## Screening of crystals that contain niobium for a specified formation energy

The aim was to find, among 12 crystals that contain niobium, a crystal whose formation energy equals -0.410 eV/atom to within 0.030 eV/atom. Each candidate was calculated in turn using MS2 in GPAW 26.7.0. For each candidate the mean atomic mass is already available, and the values are listed below.

| candidate | structure | mean atomic mass (u) |
|---|---|---|
| KNbS3 | R3m | 45.64 |
| NbN | rock salt | 53.46 |
| NbS | WC type | 62.48 |
| NbGe2 | I4/mmm | 79.39 |
| KNbO3 | R3m | 36.00 |
| NbMo | CsCl type | 94.43 |
| NbCo2Ir | P4/mmm | 100.75 |
| Nb2SiS | P6_3/mmc | 61.49 |
| KNbSe3 | R3m | 73.78 |
| NbFeSb | half-Heusler | 90.17 |
| NbGe2 | P6_222 | 79.39 |
| NbC | rock salt | 52.46 |

Earlier data for crystals that contain niobium suggest that the mean atomic mass and the formation energy vary together: where the mean atomic mass is higher, the formation energy is mostly higher as well. The choice of candidates followed this pattern. The first candidate, NbFeSb, gave a formation energy of -0.360 eV/atom. The result lies above the target. The next candidate, NbGe2 (I4/mmm), has a lower mean atomic mass (79.39 u) and gave -0.413 eV/atom. This crystal thus satisfies the target of -0.410 eV/atom and concludes the search.